At which biaxial strain in the (10-10) plane does the electronic permittivity of Li2ICl (R-3m) come to 3.958, within 0.005? This is determined with LDA in Quantum ESPRESSO 7.5. Calculations are available only at -3.6, -2.4, -1.2 and 0 %.

The first run, at −2.4 %, gives 3.994. This is too high, and one run does not show which way to go, so a second run is made at −3.6 %. It gives 4.027. A straight line through the last two runs reaches the target at about −1.1 %. The nearest available setting, −1.2 %, gives 3.958. The target of 3.958 is thus met within tolerance, after three runs.